We want the thickness of a film with (101) faces at which the mean nearest-neighbour distance of HfO2 (P4_2/nmc) comes to 2.083 Å, give or take 0.001 Å, and we are finding it with PBEsol in the unnamed code. We can carry out the calculations at 5.8, 8.8, 11.7 and 14.6 Å, and at no other settings.

Starting from 11.7 Å, we get 2.064 Å.

That is too low, and one run doesn't tell us which way to go, so we tried 8.8 Å next. It gives 2.065 Å.

The value moved toward the target but fell short, so the next run is further along, at 5.8 Å, giving 2.084 Å.

This is close enough to the target of 2.083 Å, and we stop after three runs.